At which pressure does the change in volume per atom of ZnSiN2 (Pna2_1) reach −2.3 %, within 0.3 %? Calculations with PBEsol in Quantum ESPRESSO are used to answer this. Calculations are available at 5, 10, 15 and 20 GPa and at no other settings.

Starting at 15 GPa gives a value of −6.0 %.

With only one value, and that one below the target, the direction of the next step is not yet known. A run at 5 GPa is therefore added, giving −2.2 %.

This lies within the tolerance of the target, and the search ends after two runs.